Control of the biaxial strain in the (001) plane to set the maximum zone-centre phonon frequency without LO shift of WMoS4 (Pm)

For WMoS4 (Pm), the biaxial strain in the (001) plane required for a maximum zone-centre phonon frequency without LO shift of 443.8 cm⁻¹ within 0.6 cm⁻¹ is located by successive PBE+D3(BJ) runs in VASP. Calculations are available only at the following settings: 0, +0.75, +1.5 and +2.25 %.

Starting at 0 %, the calculation returns 451.6 cm⁻¹.

With the first result, obtained at the end of the range, exceeding the target, the remaining candidates all lie on one side. +0.75 % follows and yields 448.0 cm⁻¹.

A straight line through the last two runs reaches the target at about +1.62 %. The nearest available setting, +1.5 %, gives 444.1 cm⁻¹.

The setting +1.5 % yields 444.1 cm⁻¹, which satisfies the target of 443.8 cm⁻¹. Three runs were needed.